Task: search 9 crystals that contain technetium for a formation energy of 0.04 eV/atom within 0.01 eV/atom, running PBE in Quantum ESPRESSO for one candidate at a time.

The table below lists the mean atomic mass of each candidate, known in advance.

```
candidate    structure  mean atomic mass (u)
TcN              Pm-3m                  55.5
TcN          NiAs type                  55.5
CoTc              C2/m                  78.0
TaNbTc2        Heusler                 117.0
TcN        zinc blende                  55.5
CoTc3             Imm2                  87.5
Tc2N          P6_3/mmc                  69.3
Co3Tc             Imm2                  68.4
TcN          rock salt                  55.5
```

For crystals that contain technetium, earlier results show that those with a higher mean atomic mass mostly have a lower formation energy, so the choice follows mean atomic mass. The search begins with Co3Tc, giving 0.11 eV/atom. Too high, so the next pick has a higher mean atomic mass: CoTc, 78.0 u, giving 0.07 eV/atom. Linear estimate from the last two results: a mean atomic mass of about 85.2 u. The closest remaining candidate is CoTc3, at 87.5 u. It gives 0.04 eV/atom. This is the one looked for. It agrees with 0.04 eV/atom within the tolerance.